For NaZnCO3F (P-6m2), I searched for the pressure that gives a mean nearest-neighbour distance of 1.582 Å, within 0.001 Å. The runs used LDA in GPAW 26.7.0. The runs are limited to 0, 2, 4 and 6 GPa.

I started at 0 GPa. That gives 1.602 Å. The current value is too high. The relevant fact here is that pressure usually brings the atoms closer together. Following it, the next setting is 2 GPa. That run gives 1.595 Å. From the last two runs, a linear estimate gives about 5.7 GPa. The closest available choice is 6 GPa. The result there is 1.582 Å. This one is within the tolerance. The search is finished.